Here we search for the biaxial strain in the (0001) plane that brings the minimum direct gap of ZnCdSn2O6 (R3) to 1.33 eV, to within 0.01 eV. Each trial is a calculation with PBEsol in GPAW. Only -0.5, 0, +0.5 and +1 % are available as settings for the runs, and any answer must be chosen from among them.

The first run is made at 0 % and gives a value of 1.29 eV. The value is below the target. Since one run does not show the direction, we try +1 % next and get 1.22 eV.

The last two runs define a straight line that crosses the target at around -0.57 %. At -0.5 %, the closest setting to that, the result is 1.33 eV. That result is close enough to the target, 1.33 eV, and the search ends after three runs.